The task is to find the strain along [100] under uniaxial stress that gives Cd4TeSe2S (Pmm2) a uniaxial stress of -1.3 GPa within 0.1 GPa. Each run is a PET-OMAD-S calculation in UPET. Runs are restricted to the following settings: -3, -1.5, +1.5 and +3 %.

The first run is at +1.5 % and gives 0.7 GPa. So far the value is too high. The next setting follows from the fact that more stretching needs more tensile stress, which points to -3 %. Its result is -1.3 GPa. That is within the tolerance, so the search stops here.